The aim is a film height of 5.87 Å for In2TeSe (single layer), within 0.01 Å, by changing the share of Se replaced by S. Each setting was calculated with PBEsol, using SIESTA. Since the calculations can only be done at 0, 33.3, 66.7 and 100 %, the question really comes down to which of these settings gets closest.

The first run, at 0 %, gives 5.79 Å. Starting at an extreme setting has a useful consequence here: the value was too low, so every remaining candidate lies on the same side. The next run used 66.7 % and returned 5.87 Å. This is close enough to the target of 5.87 Å, and the search ends after two runs.